Among 10 crystals of space group I4/mmm, I look for one whose volume per atom is 17.28 Å³ within 0.20 Å³. Each candidate gets its own PBE calculation in Quantum ESPRESSO 7.5.

For every candidate, the mean atomic mass is known in advance and given below.

```
candidate  mean atomic mass (u)
AgW4                        169
Ba2HfO4                      74
Sc2InN3                      41
LaFe2Ge2                     79
Zr3HfC4                      63
SrCaFe2O4                    38
CaRu2Ge2                     77
SrFe2Bi2                    123
HfTi2Si2                     66
ScCo2Si2                     44
```

Among crystals of space group I4/mmm, a higher mean atomic mass has mostly gone with a larger volume per atom in earlier results, and this guides my choice.

My first run is for Zr3HfC4, and the result is 12.93 Å³. Since this falls short, the next candidate should have a higher mean atomic mass. I choose SrFe2Bi2, at 123 u, and get 24.65 Å³. The straight line through the last two results crosses the target at a mean atomic mass near 85 u. The nearest candidate still open is LaFe2Ge2, with 79 u, and its result is 17.40 Å³. So the answer is LaFe2Ge2, with 17.40 Å³, reached after three runs.